The maximum zone-centre phonon frequency without LO shift of crystals with the antifluorite structure: locating a target value

Which of the 9 crystals with the antifluorite structure has a maximum zone-centre phonon frequency without LO shift of 240.82 cm⁻¹? A result within 6.00 cm⁻¹ is accepted, and the maximum zone-centre phonon frequency without LO shift is obtained for each candidate separately from LDA calculations in Quantum ESPRESSO 7.5. The following values of the volume per atom are available from earlier calculations.

| candidate | volume per atom (Å³) |
|---|---|
| K2O | 19.5 |
| K2S | 30.7 |
| Na2Se | 24.5 |
| Li2O | 7.6 |
| Na2O | 13.3 |
| Al2Ru | 16.0 |
| K2Se | 34.2 |
| Al2Cu | 15.2 |
| Mg2Si | 20.4 |

For crystals with the antifluorite structure, earlier results indicate that the maximum zone-centre phonon frequency without LO shift is mostly lower where the volume per atom is larger. This trend is used in choosing the next candidate.

A first calculation is made for K2Se, giving 136.38 cm⁻¹.

A value below the target calls for a crystal with a smaller volume per atom. The choice falls on Na2Se (24.5 Å³), which yields 183.99 cm⁻¹.

From a linear estimate based on the last two results, the target should be met at a volume per atom near 12.9 Å³. The closest candidate left is Na2O, with 13.3 Å³, for which 309.98 cm⁻¹ is obtained.

Drawing a straight line through the two most recent results places the target near a volume per atom of 19.4 Å³. The candidate closest to this is K2O (19.5 Å³), which yields 239.32 cm⁻¹.

This crystal is therefore the one sought, and the search is ended.